For AlCuO2 (R-3m), we search for the pressure that yields a basal-plane lattice thermal conductivity at 300 K of 77 W/(m K) within 2 W/(m K), running PBEsol calculations in VASP. Only the settings 0, 4, 8, 12 and 16 GPa enter the calculations, so the answer must come from among them.

A first run at 0 GPa returns 55 W/(m K). Because the opening run already sits at the end of the range and falls short of the target, the search can only continue in one direction. The next run uses 8 GPa and yields 76 W/(m K). The value now falls within the tolerance, which ends the search after two runs.